Calculations with PBE in GPAW serve to establish the strain along [100] under uniaxial stress at which Ba2RuSnO6 (P4/mmm) attains a mean nearest-neighbour distance of 2.2151 Å, within 0.0002 Å. The available runs are restricted to the settings -2, -1, 0, +1 and +2 %.

The search starts at 0 %, where the result is 2.2124 Å.

The last value was too low. Because stretching a crystal usually moves its atoms apart, the search continued at +1 %, where the value is 2.2150 Å. With this result the target of 2.2151 Å is met within the tolerance, and the search ends.